Tuning the band gap of Al2O3 (R-3c) by biaxial strain in the (10-10) plane

For Al2O3 (R-3c), the band gap depends on the biaxial strain in the (10-10) plane. Using mBJ in VASP, we search for the biaxial strain in the (10-10) plane that gives 7.52 eV, within 0.03 eV. These calculations start from structures relaxed with PBEsol. Consider only 0, +0.75, +1.5 and +2.25 %, since runs at any other setting are not possible here.

The run at 0 % returns 7.85 eV. At the outermost setting the value is too high. The remaining candidates all lie on one side, and the next is +1.5 %. This run gives 7.53 eV. This meets the target of 7.52 eV within the tolerance. The search ends after two runs.